Out of 11 crystals that contain strontium, one with a volume per atom of 15.3 Å³ is wanted, within 0.6 Å³. The volume per atom of each candidate is calculated separately, with SevenNet-l3i5 in SevenNet. The table below lists the mean atomic mass of each candidate, which is already known.

| candidate | structure | mean atomic mass (u) |
|---|---|---|
| Sr2TaRuO6 | C2/m | 55.33 |
| Sr3Nb2SnO9 | P-3m1 | 47.42 |
| SrAg4Sb2 | R-3m | 108.95 |
| SrCdPb2S6 | I-42m | 80.68 |
| SrRu2PbO6 | Pmn2_1 | 59.30 |
| Ba3SrNi4O8 | Imm2 | 53.90 |
| BaSrHfSnO6 | F-43m | 61.81 |
| BaSrZr2O6 | Cmmm | 50.34 |
| SrPd2AsP | P4mm | 81.27 |
| SrSnP | P4/nmm | 79.10 |
| Sr2RuSnO6 | C2/m | 49.10 |

The selection is guided by a trend seen in earlier results for crystals that contain strontium: a higher mean atomic mass mostly comes with a larger volume per atom. Starting with SrSnP, the calculated volume per atom is 29.1 Å³. This is too high, so the next candidate has a lower mean atomic mass: Sr3Nb2SnO9, whose mean atomic mass is 47.42 u. It gives 13.8 Å³. A linear estimate puts the target at a mean atomic mass of about 50.53 u. Of the remaining crystals, BaSrZr2O6 comes closest with 50.34 u, and its calculation gives 15.0 Å³. This crystal meets the requirement, and the search ends here.